# Screening films that contain palladium for a set value of work function

Which of 11 films that contain palladium has a work function of 4.62 eV, within 0.03 eV? The work function is calculated with PBE in GPAW, one candidate at a time.

The table lists the mean nearest-neighbour distance of each candidate, taken from earlier calculations.

```
candidate       crystal structure    film  mean nearest-neighbour distance (Å)
PdGe(001)                    Pnma  12.7 Å                               2.5206
Ag2Pd(001)                   Immm   8.6 Å                               2.8180
LiGa2Pd(110)              Heusler   6.6 Å                               2.6517
NiPdGe2(010)               Pmn2_1  11.3 Å                               2.4406
PdPtSi2(100)               Pmn2_1   7.1 Å                               2.3994
Pd2SiGe(110)               P4/mmm   6.5 Å                               2.5787
PdRuSi4(11-20)               R-3m   6.1 Å                               2.4256
HfPdSi(001)                  Pnma   7.6 Å                               2.5769
PdSi(110)                  P4/nmm   9.6 Å                               2.4587
SrZnPdSi2(100)              I-4m2   4.3 Å                               2.5349
ScZnAlPd(110)               F-43m   4.5 Å                               2.6315
```

Among films that contain palladium, a larger mean nearest-neighbour distance has mostly gone with a smaller work function in earlier results. The choice of candidates follows this.

1. The search starts with ScZnAlPd(110), which gives 3.86 eV.
2. The value lies below the target. Next comes NiPdGe2(010), which has a smaller mean nearest-neighbour distance, namely 2.4406 Å, and gives 4.56 eV.
3. A straight line through the last two results puts the target at a mean nearest-neighbour distance of about 2.4242 Å. Of the remaining candidates, PdRuSi4(11-20) is nearest, with 2.4256 Å. It gives 4.63 eV.

The target was 4.62 eV. This crystal meets it within the tolerance, so the search stops here.